# Matching a target mean nearest-neighbour distance within crystals of space group P-4m2 that contain selenium

This section identifies a crystal among 8 crystals of space group P-4m2 that contain selenium whose mean nearest-neighbour distance equals 2.6967 Å within 0.0100 Å. Each candidate is calculated in turn with AM05 in SIESTA. The following table gives the known mean atomic mass of each candidate.

\begin{tabular}{lr}
\hline
candidate & mean atomic mass (u) \\
\hline
Pb2SeS & 131 \\
Zn2SeS & 60 \\
Hg2SeS & 128 \\
Mg2SeS & 40 \\
Zn2SeO & 56 \\
Cd2SeS & 84 \\
Hg2TeSe & 152 \\
ZnCdSe2 & 84 \\
\hline
\end{tabular}

For crystals of space group P-4m2 that contain selenium, a higher mean atomic mass mostly goes with a larger mean nearest-neighbour distance in earlier results. We use this trend to choose the next candidate.

The search begins with Zn2SeS, which yields 2.3605 Å. Since the result is too low, the next candidate has a higher mean atomic mass. Hg2SeS (128 u) gives 2.6105 Å. From a straight line through the two most recent results, the target corresponds to a mean atomic mass of about 151 u. The closest remaining crystal is Hg2TeSe (152 u), with a result of 2.7026 Å. The crystal thus meets the target of 2.6967 Å, and no further candidate is needed.